We determine the thickness of a hydrogen-capped film with (10-10) faces at which the band gap of GeC (wurtzite) reaches 3.029 eV to within 0.030 eV, using LDA calculations performed with SIESTA 5.4.2. The crystal structures entering these calculations had been optimized with PBEsol. The set of settings at which runs were possible comprises 5.6, 8.4, 11.2 and 14 Å and no others.

An initial calculation at 14 Å yields 2.511 eV. A result that is too low at the outermost setting leaves only one direction open. The subsequent run therefore used 11.2 Å, for which the value was 2.590 eV.

The change was in the correct direction yet insufficient. Continuing to 8.4 Å yields 2.720 eV. Moving further in the same direction, a run at 5.6 Å is performed, giving 3.024 eV. With this result inside the tolerance, the search is complete after four runs in total.